To find the pressure that gives Si4Ge2SnC3 (R3m) a volume per atom of 15.212 Å³ (within 0.030 Å³), I ran VASP with PBEsol at several settings. Keep in mind that the settings are limited to 0, 1.5, 3 and 4.5 GPa.

I began with a run at 1.5 GPa. It came out at 15.023 Å³. So far the value is too low. Since pressure lowers the volume per atom, the next setting should be 0 GPa. It gives 15.217 Å³. This lies within the tolerance of the target. The search took two runs. Between the runs, an interpolation puts exactly 15.212 Å³ near 0.04 GPa.